Mean nearest-neighbour distance of Co3Sn2S2 (R-3m) as a function of biaxial strain in the (10-10) plane

A target mean nearest-neighbour distance of 2.319 Å, with a tolerance of 0.001 Å, is set for Co3Sn2S2 (R-3m). The required biaxial strain in the (10-10) plane is located by calculations with PBE in GPAW 26.7.0. Calculations can be carried out at 0, +1.5, +3 and +4.5 % and at no other settings.

The initial calculation is performed at +4.5 % and yields 2.325 Å. The value obtained so far is too high. Since stretching a crystal usually moves its atoms apart, +3 % was run next, and 2.322 Å was obtained.

By linear estimate, the target should be reached at about +1.5 %. The next run is therefore made at +1.5 %, which gives 2.319 Å. This lies within the tolerance of the target, and the search is stopped here.